The task is to find which of 13 films that contain oxygen has an ionisation energy of 4.9 eV, within 0.2 eV. The ionisation energy is computed with r2SCAN in the unnamed plane-wave code, one candidate at a time.

The mean nearest-neighbour distances of the candidates, known from earlier calculations, are as follows:

```json
[
  {"candidate": "AuO(001)", "crystal structure": "C2/c", "film": "5.1 Å", "mean nearest-neighbour distance (Å)": 1.9597},
  {"candidate": "CuWO4(010)", "crystal structure": "P2/c", "film": "16.6 Å", "mean nearest-neighbour distance (Å)": 1.8481},
  {"candidate": "Na2HfZnO4(010)", "crystal structure": "C2/m", "film": "4.7 Å", "mean nearest-neighbour distance (Å)": 2.0406},
  {"candidate": "HfGeO4(100)", "crystal structure": "Cmmm", "film": "13.2 Å", "mean nearest-neighbour distance (Å)": 1.8991},
  {"candidate": "HfTiO4(001)", "crystal structure": "P2/c", "film": "10.2 Å", "mean nearest-neighbour distance (Å)": 1.8928},
  {"candidate": "Ba3Lu2O6(101)", "crystal structure": "I4/mmm", "film": "8.4 Å", "mean nearest-neighbour distance (Å)": 2.2479},
  {"candidate": "Na3BiO4(100)", "crystal structure": "I-42m", "film": "13.1 Å", "mean nearest-neighbour distance (Å)": 2.0899},
  {"candidate": "NaAlO2(11-20)", "crystal structure": "R-3m", "film": "4.3 Å", "mean nearest-neighbour distance (Å)": 1.9400},
  {"candidate": "Cs2CuAuO2(010)", "crystal structure": "C2/m", "film": "8.7 Å", "mean nearest-neighbour distance (Å)": 2.2171},
  {"candidate": "BaO2(001)", "crystal structure": "I4/mmm", "film": "10.3 Å", "mean nearest-neighbour distance (Å)": 1.8793},
  {"candidate": "ZrHf3O8(100)", "crystal structure": "Cmmm", "film": "6.8 Å", "mean nearest-neighbour distance (Å)": 1.9878},
  {"candidate": "HfO2(001)", "crystal structure": "rutile", "film": "4.9 Å", "mean nearest-neighbour distance (Å)": 1.9919},
  {"candidate": "Ba4P2O(110)", "crystal structure": "Cmce", "film": "9.7 Å", "mean nearest-neighbour distance (Å)": 2.7919}
]
```

Among films that contain oxygen, a larger mean nearest-neighbour distance has mostly gone with a lower ionisation energy in earlier results, and this guides which candidate to try next. The first candidate is ZrHf3O8(100), and its ionisation energy comes out at 7.7 eV. That is above the target, so the next candidate should have a larger mean nearest-neighbour distance: Ba3Lu2O6(101), whose mean nearest-neighbour distance is 2.2479 Å. It gives 4.2 eV. According to a straight line through the two most recent results, the target corresponds to a mean nearest-neighbour distance of about 2.1959 Å. The candidate closest to this value is Cs2CuAuO2(010), with 2.2171 Å, and it produces 2.5 eV. The rule of thumb failed for Cs2CuAuO2(010), whose result moved away from the target. Mean nearest-neighbour distance is only part of the picture, and the search goes on. To bring the value up toward the target, we try a smaller mean nearest-neighbour distance. HfO2(001), at 1.9919 Å, gives 4.9 eV. This crystal falls within the tolerance of the target, so the search ends with it.